We're looking among 11 crystals of space group P-4m2 for one with an elastic constant C12 of 31 GPa, to within 5 GPa. We work through them one by one, using PET-OMat-S in UPET. From earlier calculations we already know the volume per atom for every candidate. The table lists them.

| candidate | volume per atom (Å³) |
|---|---|
| TaPt2Mo5 | 15.98 |
| ZrTlCuN2 | 18.62 |
| GaAlN2 | 11.19 |
| GeSn4C3 | 19.29 |
| Sc3Ta3Cd2 | 20.24 |
| MnCoNi3Pt3 | 13.09 |
| Si7Sn | 22.05 |
| GaBP2 | 15.92 |
| Mn3Fe3Sn2N2 | 12.14 |
| Ge3Pb | 28.55 |
| MgZn3Se4 | 24.44 |

In crystals of space group P-4m2, the trend from earlier results is that the elastic constant C12 is mostly lower where the volume per atom is larger. We'll let that guide the choice. We start with MnCoNi3Pt3, and its elastic constant C12 comes out at 151 GPa. The value being too high, the search turns to MgZn3Se4, which has a larger volume per atom (24.44 Å³). Its calculated value is 24 GPa. From a straight line through the last two results, the target sits at about 23.81 Å³ in volume per atom. Nearest of the remaining candidates is Si7Sn (22.05 Å³), which gives 28 GPa. This one meets the target of 31 GPa within the tolerance, which makes it the crystal we were after.